Runs with optB86b-vdW+U in VASP are used to find the share of S replaced by Se at which ZnS (wurtzite) reaches a band gap of 2.6 eV. A deviation of up to 0.1 eV is accepted. The geometries used here were relaxed with r2SCAN first. Runs are possible only at 0, 16.7, 50, 83.3 and 100 %.

The search begins with a run at 50 %, which gives 2.1 eV.
The value is too low. With one point the direction is unclear. At 0 %, the second run gives 2.6 eV.
The tolerance is met, so the search ends. It took two runs in total.